One at a time, 10 films with (11-20) faces that contain antimony are calculated with PBEsol in the unnamed code until one shows an electron affinity of 3.96 eV, within 0.03 eV. The mean nearest-neighbour distance of each candidate is known from earlier calculations and is listed below.

\begin{tabular}{lrrr}
\hline
candidate & crystal structure & film & mean nearest-neighbour distance (Å) \\
\hline
Al3Ga2SbAs4(11-20) & R3m & 6.1 Å & 2.4642 \\
Al4GaSb5(11-20) & R3m & 8.7 Å & 2.6505 \\
Al3In2Sb5(11-20) & R3m & 4.5 Å & 2.6581 \\
Al2SbP(11-20) & R3m & 14.4 Å & 2.4308 \\
GaIn2Sb3(11-20) & P3m1 & 9.0 Å & 2.7274 \\
GaBSb2(11-20) & R3m & 8.0 Å & 2.3459 \\
AlGa2InSb4(11-20) & R3m & 8.8 Å & 2.6653 \\
Ga4SbAsP2(11-20) & R3m & 8.0 Å & 2.3992 \\
Ga3In2Sb5(11-20) & R3m & 4.4 Å & 2.6604 \\
Al2GaSb3(11-20) & P3m1 & 4.3 Å & 2.6110 \\
\hline
\end{tabular}

Among films with (11-20) faces that contain antimony, a larger mean nearest-neighbour distance has mostly gone with a smaller electron affinity in earlier results, and this guides the search.

The search starts with Al2SbP(11-20), which gives 4.56 eV. That is too high, so a crystal with a larger mean nearest-neighbour distance comes next: Al4GaSb5(11-20), whose mean nearest-neighbour distance is 2.6505 Å. It gives 4.20 eV. Since the result is too high, the next candidate has a larger mean nearest-neighbour distance. This is GaIn2Sb3(11-20), at 2.7274 Å, and it gives 3.95 eV. Since this is within the tolerance of the target value, this crystal is the one that was looked for, found after three runs.